The question is which of 11 crystals that contain lanthanum has an elastic constant C44 of 12 GPa, within 3 GPa. The elastic constant C44 is calculated with r2SCAN in VASP, one candidate at a time.

The volume per atom of each candidate is known from earlier calculations and is listed in the following table.

<table>
<tr><th>candidate</th><th>volume per atom (Å³)</th></tr>
<tr><td>KLaZr2O6 (P4/mmm)</td><td>14.1</td></tr>
<tr><td>LaN (wurtzite)</td><td>21.8</td></tr>
<tr><td>LaGe3 (Cu3Au type)</td><td>21.9</td></tr>
<tr><td>La3Sn (Cu3Au type)</td><td>32.1</td></tr>
<tr><td>LaSnPb2 (P4/mmm)</td><td>29.4</td></tr>
<tr><td>ThLaAg4 (P6/mmm)</td><td>23.7</td></tr>
<tr><td>LaSe (rock salt)</td><td>28.4</td></tr>
<tr><td>La2PN (P4/mmm)</td><td>23.6</td></tr>
<tr><td>KLaTi2O6 (P4/mmm)</td><td>12.0</td></tr>
<tr><td>NaLaBiI (P4/mmm)</td><td>35.9</td></tr>
<tr><td>KLaHf2O6 (P4/mmm)</td><td>13.7</td></tr>
</table>

The choice was guided by earlier results for crystals that contain lanthanum, in which a larger volume per atom usually accompanied a lower elastic constant C44. The first candidate is LaSe, whose elastic constant C44 comes out as 18 GPa. This is too high, so a crystal with a larger volume per atom is taken next: LaSnPb2, with a volume per atom of 29.4 Å³. It gives 29 GPa. Against the general tendency, LaSnPb2 lies further from the target, indicating that other factors besides the volume per atom play a part. As the value is above the target, La3Sn is chosen next for its larger volume per atom of 32.1 Å³, and it gives 29 GPa. The result lies above the target, and the search moves to a larger volume per atom. For NaLaBiI (35.9 Å³) the calculation yields 13 GPa. Its result meets the target of 12 GPa within the tolerance, which identifies it as the crystal sought.